Calculations with PW91 in SIESTA 5.4.2 are made for one candidate after another, to find which of 10 crystals that contain silicon has a density of 4.808 g/cm³ within 0.100 g/cm³.

The table below gives the known mean atomic mass of every candidate.

<table>
<tr><th>candidate</th><th>structure</th><th>mean atomic mass (u)</th></tr>
<tr><td>Li4SiGeO6</td><td>Cm</td><td>19</td></tr>
<tr><td>TiSi2</td><td>fluorite</td><td>35</td></tr>
<tr><td>Zr2SiGeO8</td><td>I-4</td><td>34</td></tr>
<tr><td>ZrCoNi2Si4</td><td>Pm</td><td>47</td></tr>
<tr><td>YNi2Si2</td><td>I4/mmm</td><td>52</td></tr>
<tr><td>ZrTiSiGe</td><td>P2_1</td><td>60</td></tr>
<tr><td>ZnSiN2</td><td>P-6m2</td><td>30</td></tr>
<tr><td>Hf2SiGe</td><td>Pmmm</td><td>114</td></tr>
<tr><td>MoSi2</td><td>I4/mmm</td><td>51</td></tr>
<tr><td>PdSi</td><td>NiAs type</td><td>67</td></tr>
</table>

The choice is guided by earlier results for crystals that contain silicon: in these, a higher mean atomic mass mostly accompanies a higher density.

The calculation for Li4SiGeO6, the first candidate, gives a density of 2.916 g/cm³. The result falls short of the target, so the search turns to a higher mean atomic mass. With ZrCoNi2Si4, whose mean atomic mass is 47 u, the value is 5.804 g/cm³. The last two results, joined by a straight line, point to a mean atomic mass near 37 u. The closest remaining candidate, TiSi2 (35 u), gives 3.211 g/cm³. The search ends here without a match. On the results so far and the rule guiding the search, the sought crystal should have a mean atomic mass between 35 u and 47 u, but none of the untried candidates falls in that range. The nearest result was that of ZrCoNi2Si4, at 5.804 g/cm³.